Share of As replaced by P and the mean nearest-neighbour distance of Ga3CuAs2Te2 (P-4m2)

For Ga3CuAs2Te2 (P-4m2), the question was at which share of As replaced by P its mean nearest-neighbour distance would equal 2.475 Å, within 0.005 Å. It was answered with PET-MAD-S 1.6+D3(BJ) calculations run in UPET. The calculations could be set up only at the following settings: 0, 25, 50, 75 and 100 %.

At 75 %, the first result was 2.440 Å. The value was below the target. With only one run the direction was unknown, so a second run followed at 25 %, giving 2.464 Å.

The straight line through the two latest points met the target at about 2 %. At 0 %, the nearest available setting, the result was 2.489 Å. Since 0 % and 25 % are neighbouring settings and their results enclosed 2.475 Å, no further runs were possible. Neither was within the tolerance. The closest value, 2.464 Å, came from 25 %, and a straight line between the two results reached the target at about 14 %.